Finding the strain along [110] under uniaxial stress that gives C (diamond) a chosen band gap

The question is which strain along [110] under uniaxial stress brings the band gap of C (diamond) to 4.120 eV, within 0.006 eV. Calculations with PBEsol in GPAW answer it. These calculations start from structures relaxed with r2SCAN. The available settings are -1.5, -1, -0.5 and 0 %. No others can be run.

Run one is at -1 %. It gives 4.048 eV.

The result lies below the target. With one point, the trend is unknown. The next run, at -0.5 %, gives 4.086 eV.

Fitting a straight line to the last two points puts the target at about -0.05 %. The run at 0 %, the nearest option, gives 4.120 eV.

This matches the target within the tolerance. The search ends here.